## Controlling the lattice parameter c of Ta3As5 (Pmmm) by pressure

The question is at which pressure the lattice parameter c of Ta3As5 (Pmmm) reaches 9.29 Å, within 0.01 Å. Calculations with PBEsol in CP2K 2026.2 answer it. Calculations are available only at 0, 4, 8 and 12 GPa, so the answer must be chosen from these settings.

Starting at 4 GPa gives 9.20 Å. It is known that pressure usually shortens the lattice parameters. The present value is too low, so the search moves to 0 GPa and obtains 9.29 Å. With this result inside the tolerance, the search stops.